## Adjustment of strain along [100] under uniaxial stress to set the uniaxial stress of W3MoO12 (Pmmm)

Sought: the strain along [100] under uniaxial stress that gives W3MoO12 (Pmmm) a uniaxial stress of 4.949 GPa ± 0.500 GPa. Method: CHGNet 0.3.0. Program: the chgnet package. Calculations are available only at -1, -0.5, +0.5 and +1 %.

The first run, at +0.5 %, gives 2.423 GPa.

The result is too low. The next setting, +1 %, was taken on the side indicated by the fact that more stretching needs more tensile stress. It gave 5.032 GPa.

This is within the tolerance of the target, and the search ends.

Interpolation between the runs puts the exact value of 4.949 GPa at about +0.984 %.